Target longitudinal speed of sound for HgSe (zinc blende): scan of share of Hg replaced by Cd

Calculations with PET-OMat-S in UPET 0.3.1 determine the share of Hg replaced by Cd that brings the longitudinal speed of sound of HgSe (zinc blende) to 2.97 km/s within 0.04 km/s. The available settings are limited to 0, 25, 50, 75 and 100 %.

At 0 % the value is 2.80 km/s.

With the value from the extreme setting too low, the search moves inward to 25 %, which gives 2.95 km/s.

Done: 25 %, 2.95 km/s, after two runs.